This record covers a search among 12 films that contain selenium for an ionisation energy of 6.131 eV within 0.060 eV. The ionisation energy of each candidate was calculated individually, using PW91 in GPAW 26.7.0. Before these calculations, all structures were relaxed with PBE. Earlier calculations had given the following values of band gap for the candidates.

| candidate | crystal structure | film | band gap (eV) |
|---|---|---|---|
| Mg2SeS(11-20) | P3m1 | 6.2 Å | 3.0 |
| K6Au6Ge3Se8S4(010) | – | 10 Å, S at the surface | 1.5 |
| K2Au2GeSe4(010) | – | 10 Å, Se at the surface | 1.4 |
| Pb3TeSe2(100) | Immm | 8.9 Å | 0.9 |
| GeSn2Te2Se(010) | P2_1/m | 4.3 Å | 0.9 |
| ZrCdSeC(11-20) | P3m1 | 8.0 Å | 0.9 |
| Zn2TeSe(11-20) | R3m | 6.3 Å | 1.7 |
| ZnCdSeS(11-20) | P3m1 | 8.2 Å | 1.9 |
| ZnCd2SeS2(010) | Imm2 | 6.2 Å | 1.6 |
| K6Au6Ge3Te4Se8(010) | – | 10 Å, Te at the surface | 1.3 |
| MgZn3Se2S2(11-20) | P3m1 | 6.0 Å | 2.4 |
| ZnCd3Te2Se2(010) | Cm | 4.4 Å | 2.2 |

The choice was guided by earlier results for films that contain selenium, among which a larger band gap mostly went with a higher ionisation energy.

1. The initial candidate, K6Au6Ge3Se8S4(010), yielded an ionisation energy of 5.074 eV.
2. With the result too low, the search moved to a larger band gap: MgZn3Se2S2(11-20) (2.4 eV), which gave 6.040 eV.
3. The value was below the target. Mg2SeS(11-20) followed, with a larger band gap of 3.0 eV, and yielded 6.136 eV.

This crystal satisfied the criterion, and the search was closed.